This search looks for the strain along [1-100] under uniaxial stress that brings the volume per atom of Rb3Sb (P6_3/mmc) to 50.2 Å³, to within 0.1 Å³, using MACE-MPA-0 calculations in MACE. Only the settings -4.5, -3, -1.5 and 0 % are supported for runs.

The initial run is made at -4.5 % and gives 49.5 Å³.

It is known that stretching a crystal usually gives it more volume. As the value so far is too low, -1.5 % is the appropriate next setting. It yields 50.0 Å³.

From the last two runs, a linear estimate places the target at about -0.3 %. At 0 %, the nearest setting available, the result is 50.2 Å³.

The target of 50.2 Å³ is met within the tolerance after three runs.

All runs from the steps above are collected in the following table in chronological order.

```
strain (%)	volume per atom (Å³)
-4.5	49.5
-1.5	50.0
0	50.2
```